At what strain along [100] under uniaxial stress does the minimum direct gap of Zn6TeS5 (Cm) reach 0.825 eV, within 0.010 eV? Calculations with PBE in GPAW answer this. Calculations can be done for -2, -1, 0, +1 and +2 % and for no other setting.

We start at 0 % and get 0.756 eV. That is too low. One run does not show which way to go, so we try +2 %. This gives 0.625 eV. Assuming a straight line through the last two runs, the target falls at about -1.1 %. The nearest setting, -1 %, gives 0.818 eV. That is within the tolerance, so no further run is needed. Total: three runs.